**Screening of crystals that contain hafnium by mean nearest-neighbour distance**

The aim is to identify which of 15 crystals that contain hafnium has a mean nearest-neighbour distance of 1.9261 Å within 0.0200 Å. Candidates are calculated one after another with PW91 in VASP 6.6.1. Before the search, the mean atomic mass of each candidate is already available, as shown in the following table.

| candidate | mean atomic mass (u) |
|---|---|
| ZrHfSe4 (P-4m2) | 97.60 |
| HfO2 (rutile) | 70.16 |
| Ba2HfTiO6 (P4/mmm) | 59.70 |
| HfRuN2 (P-6m2) | 76.89 |
| ZrHfSiO6 (P3m1) | 43.75 |
| HfTiVN3 (P3m1) | 53.22 |
| ZrHfN2 (P-6m2) | 74.43 |
| ZrHfSiGeO8 (Pmmm) | 41.54 |
| HfTiO4 (P4/nbm) | 48.39 |
| Zr3HfO8 (P-4m2) | 48.35 |
| HfWC2 (R-3m) | 96.59 |
| Ba3ZrHf2O9 (P-3m1) | 66.95 |
| HfS2 (P4_2/nmc) | 80.87 |
| HfMoPC (P3m1) | 79.36 |
| HfN (rock salt) | 96.25 |

The choice of candidates is guided by earlier results for crystals that contain hafnium, in which a higher mean atomic mass mostly goes with a larger mean nearest-neighbour distance.

For ZrHfSiO6, the first candidate, the calculated mean nearest-neighbour distance is 2.0013 Å.

A lower mean atomic mass is sought in the next candidate because the last result lies above the target. This leads to ZrHfSiGeO8, with 41.54 u, which gives 1.9396 Å.

The search ends here, since this crystal reaches the target of 1.9261 Å within the tolerance after two runs.